The question is which pressure gives Si7Sn9 (P3m1) a mean nearest-neighbour distance of 2.50 Å, within 0.01 Å. It was answered by calculations with PBEsol in Quantum ESPRESSO. Calculations are available only at the following settings: 0, 2, 4 and 6 GPa.

The search begins at 0 GPa, which gives 2.57 Å. The value so far is too high. Since pressure usually brings the atoms closer together, the next setting to try is 2 GPa, which gives 2.54 Å. A straight line through the last two runs reaches the target at about 4.7 GPa. The nearest available setting is 4 GPa, which gives 2.52 Å. From the last two runs, a linear estimate places the target at about 6.0 GPa. At 6 GPa, the closest available setting, the result is 2.50 Å. That meets the target within the tolerance, which ends the search after four runs.